**The pressure at which Rh (fcc) attains a given mean nearest-neighbour distance**

The pressure is sought at which Rh (fcc) has a mean nearest-neighbour distance of 2.698 Å, within 0.002 Å, using calculations with PET-OMat-S in UPET 0.3.1. Runs could be performed at 0, 3, 6 and 9 GPa and at no other settings.

Starting at 0 GPa, the result is 2.708 Å. The result is too high, and because pressure usually brings the atoms closer together, the search moves to 6 GPa, where the value is 2.687 Å. A linear estimate from the last two runs puts the target near 2.9 GPa. The closest setting available is 3 GPa, which gives 2.697 Å. This is close enough to the target, and three runs suffice.